**Finding the biaxial strain in the (001) plane that gives AlRu (CsCl type) a chosen Fermi velocity**

The aim is to find the biaxial strain in the (001) plane that gives AlRu (CsCl type) a Fermi velocity of 5.378 ×10⁵ m/s, to within 0.010 ×10⁵ m/s. Runs with PBE in CP2K settle the question. Runs are available only at the following settings: -2.4, -1.2, 0, +1.2 and +2.4 %.

At 0 %, the starting point, the result is 5.488 ×10⁵ m/s. Too high so far. To find out which way to move, a second run is done at +2.4 %, with a result of 5.352 ×10⁵ m/s. The results at 0 % and +2.4 % bracket the target. A run at +1.2 %, in between, gives 5.400 ×10⁵ m/s. No setting meets the tolerance. The target of 5.378 ×10⁵ m/s lies between the results for +1.2 % and +2.4 %, but neither is close enough. The closest is +1.2 %, with 5.400 ×10⁵ m/s. A straight line between the two results reaches 5.378 ×10⁵ m/s at about +1.8 %.